The task is to find, among 11 crystals that contain titanium, one whose maximum zone-centre phonon frequency without LO shift is 760.71 cm⁻¹ within 40.00 cm⁻¹. Candidates are calculated one by one with SevenNet-0, using SevenNet 0.13.0.

For every candidate the mean nearest-neighbour distance is already known from earlier calculations. The table below collects these values.

| candidate | structure | mean nearest-neighbour distance (Å) |
|---|---|---|
| ZrTi2NbO8 | I-4m2 | 1.87 |
| TiSi2O6 | C222 | 1.65 |
| MgTiB2O6 | R-3 | 1.52 |
| NaLaTi2O6 | P4/mmm | 2.10 |
| Zr2HfTi3N6 | P3m1 | 2.19 |
| Zr2HfTiSe8 | P-4m2 | 2.73 |
| ZrTiPb2O6 | Fm-3m | 2.17 |
| MgTiO3 | I4/mcm | 2.00 |
| Ba2TiNbTe6 | P-3m1 | 3.01 |
| ZrTiPb2O6 | Amm2 | 2.03 |
| ZrHf2TiSe8 | I-42m | 2.62 |

For crystals that contain titanium, earlier results link a larger mean nearest-neighbour distance to a lower maximum zone-centre phonon frequency without LO shift in most cases. The choice of the next candidate follows this rule.

A first calculation, for ZrTi2NbO8, yields a maximum zone-centre phonon frequency without LO shift of 805.82 cm⁻¹.

This is too high, so a crystal with a larger mean nearest-neighbour distance comes next: MgTiO3, with 2.00 Å. It gives 859.99 cm⁻¹.

With MgTiO3, the result departs from the target rather than approaching it. This shows that the mean nearest-neighbour distance is not all that matters, and the search continues. Being too high, the value points to a larger mean nearest-neighbour distance. Accordingly, NaLaTi2O6 (2.10 Å) is calculated next, giving 724.47 cm⁻¹.

With this result inside the tolerance, the search among the crystals stops here.